Which biaxial strain in the (001) plane gives WSiGe2O8 (Immm) the wanted in-plane stress

At what biaxial strain in the (001) plane does the in-plane stress of WSiGe2O8 (Immm) come to 10.946 GPa within 1.000 GPa? I determined this with PET-MAD-S 1.6 calculations in UPET 0.3.1. The available runs cover -2.4, -1.2, +1.2 and +2.4 % and nothing in between.

The run at +2.4 % comes out at 13.467 GPa.

At this point the value was too high, and it is known that more stretching needs more tensile stress. Following that, I tried +1.2 %, which gave 7.327 GPa.

This search has no successful setting. Between the neighbouring settings +1.2 % and +2.4 % the result passes the target of 10.946 GPa, but neither run lands within the tolerance. I record +2.4 %, at 13.467 GPa, as the closest. A straight line between the two results crosses the target at about +1.9 %.